Goal: a strain normal to the plane of -0.44 % for SiGe (P-6m2), within 0.09 %, by tuning the biaxial strain in the (10-10) plane. Calculations: PET-MAD-S 1.6 in UPET 0.3.1. For this, I am restricted to runs at -1.5, -0.75, +0.75 and +1.5 %.

First setting tried: +1.5 %. Result: -0.80 %.
So far the result is too low. I know that a crystal that is stretched in a plane usually gets thinner across it, so the next setting to try was +0.75 %. It gave -0.40 %.
That matches -0.44 % within tolerance. Done.